We are looking for a crystal among 15 crystals that contain aluminium with a Debye temperature of 334 K, give or take 10 K. Each candidate is calculated in turn with PET-OMAD-S in UPET.

The mean atomic mass is already known for every candidate, as listed below.

| candidate | structure | mean atomic mass (u) |
|---|---|---|
| Al3Ga2Sb4As | Cm | 78.24 |
| Al2Ga2Sb3P | Amm2 | 73.71 |
| La4AlAgSn2 | C2/m | 115.99 |
| Ta2AlCu | Pmmm | 113.11 |
| Ba2SrAl3Si3H3 | R3 | 44.21 |
| Al2BAsP2 | I-4m2 | 33.61 |
| AlIn3As4 | I-42m | 83.89 |
| AlGa3Sb4 | P-43m | 90.40 |
| Al2Ru | Fddd | 51.68 |
| AlIn2SbAs2 | I-4m2 | 88.04 |
| Al2GaInSb4 | P-42m | 90.69 |
| Al2In2Sb3As | Pmm2 | 90.48 |
| Al3Ir | Cu3Au type | 68.29 |
| TiAlCu2 | P4mm | 50.49 |
| AlN | P4_2/mnm | 20.49 |

To choose among the candidates, we lean on earlier results for crystals that contain aluminium. In those, a higher mean atomic mass mostly came with a lower Debye temperature. We start with La4AlAgSn2, which gives 195 K. The result is below the target, so we move to a lower mean atomic mass and try Al2GaInSb4, at 90.69 u. It gives 244 K. A linear estimate from the last two results points to a mean atomic mass of roughly 44.22 u. The closest remaining candidate is Ba2SrAl3Si3H3, at 44.21 u, which gives 386 K. A linear estimate based on the last two results lands at a mean atomic mass of about 61.23 u. The nearest remaining candidate, Al3Ir (68.29 u), gives 329 K. This is close enough to the target of 334 K, so the search ends with this crystal after four runs.